Thickness of a film with (010) faces as a route to a target band gap in CdGeN2 (Pna2_1)

For CdGeN2 (Pna2_1), the aim is a band gap of 1.319 eV, within 0.007 eV, and the thickness of a film with (010) faces needed for it is sought through calculations with r2SCAN in the unnamed plane-wave code. Runs could be performed at 3.4, 6.9, 10.3 and 13.7 Å and at no other settings.

At 6.9 Å, the first run yields 1.354 eV. This is too high, and one run does not show which way to go, so a second run is made at 10.3 Å. It gives 1.332 eV. Further along, at 13.7 Å, the value becomes 1.315 eV, the previous step having been too short. That result is within the tolerance, and no further runs were needed.